**Search among crystals of space group C2 for a target minimum direct gap**

Aim: among 13 crystals of space group C2, find one with a minimum direct gap of 2.4 eV (tolerance 0.2 eV). Each candidate is calculated in turn with LDA, using CP2K. Structures were relaxed beforehand with PBE. The mean atomic mass of each candidate is already known:

```
candidate	mean atomic mass (u)
Sc4AlGaN6	30.0
V2ZnO6	29.3
SiGeO4	27.5
SiO2	20.0
Al3Ga2InSb6	88.8
YSc4AlN6	31.6
SnSiO4	35.1
GaAlAs2	61.6
YScSi2O7	27.5
GaInTeSe	97.8
Si3Ge3N8	29.6
Sc4AlInN6	33.8
Si2SnCO8	26.2
```

Earlier results for crystals of space group C2 show that those with a higher mean atomic mass mostly have a smaller minimum direct gap. Used this to choose the next candidate.

Run 1: Sc4AlInN6, with a minimum direct gap of 1.7 eV. Result below target. Next candidate Si2SnCO8, whose mean atomic mass of 26.2 u is lower. It gives 2.8 eV. The last two results, joined by a straight line, meet the target at a mean atomic mass of about 29.0 u. Of the remaining crystals, V2ZnO6 (29.3 u) is closest. It gives 2.4 eV. This is the crystal sought (target 2.4 eV). Search stopped after three runs.